### Selecting from crystals that contain hydrogen by volume per atom

The task is to find, among 12 crystals that contain hydrogen, a crystal with a volume per atom of 25.79 Å³, within 0.50 Å³. The volume per atom is computed for one candidate after another, using PBE in VASP. The mean atomic mass of each candidate is already known. It is listed below.

| candidate | structure | mean atomic mass (u) |
|---|---|---|
| CaPbH4 | Pmn2_1 | 41.88 |
| TaNbH2O6 | R-3 | 37.19 |
| BaAlSiH | P3m1 | 48.35 |
| RuH3 | R-3c | 26.02 |
| HfTiH2 | Pm | 57.09 |
| AlH3 | R-3c | 7.50 |
| BaInCuH6 | F-43m | 35.75 |
| Ca2RuH6 | Fm-3m | 20.81 |
| NaCuTe2H2 | Pccm | 57.29 |
| ZnCuH3 | cubic perovskite | 26.39 |
| PrH3O3 | P6_3/m | 27.42 |
| Sr2H3NO6 | P-62m | 24.02 |

Among crystals that contain hydrogen, a higher mean atomic mass mostly goes with a larger volume per atom. This is known from earlier results. It helps us choose the next candidate.

1. First we take RuH3. Its volume per atom is 6.48 Å³.
2. The last result lies below the target. We pick NaCuTe2H2, since its mean atomic mass of 57.29 u is higher. Its result is 25.49 Å³.

The tolerance is met. We have found the crystal after two runs.